**Selecting one of the crystals of space group P-3m1 that contain iodine by its volume per atom**

In this exercise, the volume per atom of 10 crystals of space group P-3m1 that contain iodine is calculated candidate by candidate with PET-MAD-S 1.6 in UPET, until one is found at 50.693 Å³ within 0.800 Å³.

The known values of the mean atomic mass for the candidates are given in the following table.

```
candidate,mean atomic mass (u)
SrHfI2,130.0
KAgI2,100.2
CsTlI2,147.8
Na3I2Cl,59.7
RbAgI2,111.8
Na3ICl2,44.5
KTlI2,124.3
Cs2NaI3,111.6
K2AgI3,94.5
Cs2TiWI6,125.9
```

For crystals of space group P-3m1 that contain iodine, earlier results indicate that the volume per atom is mostly larger where the mean atomic mass is higher. The choice of candidate is guided accordingly.

1. We begin with Na3ICl2, for which the calculation gives 25.491 Å³.
2. The value lies below the target, which points to a crystal with a higher mean atomic mass. For CsTlI2, with 147.8 u, the result is 50.252 Å³.

The result matches the target of 50.693 Å³ within the tolerance, so this is the crystal we were looking for.